The task is to find, among 11 crystals that contain molybdenum, one with a maximum zone-centre phonon frequency without LO shift of 354 cm⁻¹, to within 20 cm⁻¹. Each candidate needs its own PET-OMat-S calculation in UPET.

For each candidate we already know the volume per atom from previous calculations, as the table shows.

\begin{tabular}{lrr}
\hline
candidate & structure & volume per atom (Å³) \\
\hline
Ta3Mo5 & Im-3m & 16.586 \\
TiNb2Co8Mo & P-4m2 & 12.374 \\
Co4Ru2WMo & Amm2 & 12.449 \\
Li12ReMoN8 & P-4m2 & 9.908 \\
TaMoSi3Ge & Amm2 & 14.573 \\
TaReMoP3 & Amm2 & 14.848 \\
VMoN2 & Imm2 & 9.404 \\
Hf2TiMoN4 & I4/mmm & 10.842 \\
AgMo & CsCl type & 16.645 \\
HfMo2SiO8 & I-4 & 10.438 \\
NbMo2CN2 & P3m1 & 10.605 \\
\hline
\end{tabular}

Among crystals that contain molybdenum, those with a larger volume per atom mostly have a lower maximum zone-centre phonon frequency without LO shift in earlier results, and this guides our choice.

You start with Co4Ru2WMo, which gives 267 cm⁻¹. The value is too low. Next is NbMo2CN2, whose volume per atom of 10.605 Å³ is smaller, and the result is 695 cm⁻¹. A straight line through the two latest results reaches the target at a volume per atom of about 12.074 Å³. The best match left is TiNb2Co8Mo (12.374 Å³), and it yields 364 cm⁻¹. That matches the target of 354 cm⁻¹, and the search ends after three runs.